Calculations with SIESTA at the PBE+SOC level are applied to 8 crystals that contain hydrogen, one at a time, to find a crystal whose density is 1.894 g/cm³ within 0.100 g/cm³.

The table below gives the mean atomic mass of each candidate, which is known beforehand.

```
candidate	structure	mean atomic mass (u)
RbLiH2	P4/mmm	23.61
RbKH2	P4/mmm	31.65
NaLiMg2Pd2H6	P-3m1	24.79
RbNaH2	P4/mmm	27.62
NaH	rock salt	12.00
CsRbH2	P4/mmm	55.10
Ba2NaLiPd2H6	P-3m1	43.62
Cs2CdHgH6	Fm-3m	58.49
```

For crystals that contain hydrogen, earlier results show that the mean atomic mass and the density mostly rise together, with a higher mean atomic mass usually coinciding with a higher density, and the search made use of this.

The search starts with NaLiMg2Pd2H6, for which the calculation gives 3.513 g/cm³. Too high a result leads next to NaH, whose mean atomic mass of 12.00 u is lower, and the calculation gives 1.406 g/cm³. Since the target is undershot, the next candidate is RbLiH2, whose mean atomic mass is higher at 23.61 u, and it returns 1.934 g/cm³. As this result meets the target within the tolerance, this crystal is the one being looked for, and the search was complete after three runs.